A screen of crystals of three elements by band gap

Out of 10 crystals of three elements, which one has a band gap of 2.8 eV (within 0.1 eV)? To find out, we calculated the band gap for the candidates one after the other, using PBE0@PBE in GPAW 26.7.0. The geometries were relaxed first, using PBEsol, and then kept fixed for these calculations.

We already have the mean atomic mass for all candidates. It is given in the following table.

| candidate | structure | mean atomic mass (u) |
|---|---|---|
| Ca3PN | Pm-3m | 33 |
| MgZn5O6 | R3 | 37 |
| Ca4S3O | Pm-3m | 34 |
| Ga4As3P | I-42m | 67 |
| AlGa5P6 | P3m1 | 47 |
| Mg2ZnO3 | I4/mmm | 27 |
| Si3GeO8 | P2/m | 24 |
| Mg2PCl | P-6m2 | 29 |
| SrMgO4 | P2_1/c | 29 |
| WMoO6 | Pmm2 | 47 |

To pick candidates, we used a trend from earlier results for crystals of three elements. There, a higher mean atomic mass mostly comes with a smaller band gap.

We started with MgZn5O6, which gives 3.7 eV. The value is above the target, so we picked AlGa5P6, which has a higher mean atomic mass (47 u). Its result is 2.8 eV. This crystal fits the target of 2.8 eV, and the search ends after two runs.